To find the share of As replaced by P at which Al2SbAs (P-4m2) had a volume per atom of 25.10 Å³, within 0.07 Å³, a series of PET-MAD-S 1.6 calculations was run in UPET. The calculations were restricted to the settings 0, 25, 50, 75 and 100 %, and no other values were accessible.

A first run was made at 50 % and gave 25.42 Å³. Too high a value had been obtained, and with only one run the direction was unclear. At 100 %, the second run gave 24.72 Å³. A straight line through the last two runs reached the target at about 73 %. The nearest available setting was 75 %, which gave 25.07 Å³. The result lay within the tolerance of the target, so the search for 25.10 Å³ was complete after three runs.